Search over biaxial strain in the (001) plane for a chosen strain normal to the plane of Mg2GeO4 (I-42d)

At which biaxial strain in the (001) plane does the strain normal to the plane of Mg2GeO4 (I-42d) come to -3.253 %, within 0.300 %? The search answers this with HSE06 calculations in VASP. Calculations are available only at -3, -1.5, +1.5 and +3 %.

At -3 %, the first run gives 3.528 %. A result that is too high calls for a change of setting. The change is chosen because a crystal that is stretched in a plane usually gets thinner across it. -1.5 % is taken next. It yields 1.705 %. By a straight line through the last two results, the target lies at about +2.6 %. Of the available settings, +3 % is nearest. It yields -3.167 %. This is within the tolerance. The search ends here.